The question here is at which biaxial strain in the (001) plane the volume per atom of Si7Ge (P-4m2) reaches 20.33 Å³, within 0.04 Å³. Calculations with PBE in GPAW 26.7.0 are used to answer it. Calculations are available only at the following settings: -3, -2, -1 and 0 %.

The first run, at 0 %, gives 20.89 Å³. With the result too high, we can rely on a simple physical fact: stretching a crystal usually gives it more volume. The setting that this suggests next is -2 %, and it gives 20.36 Å³. At -2 % we obtain 20.36 Å³, which meets the target. The search needed two runs.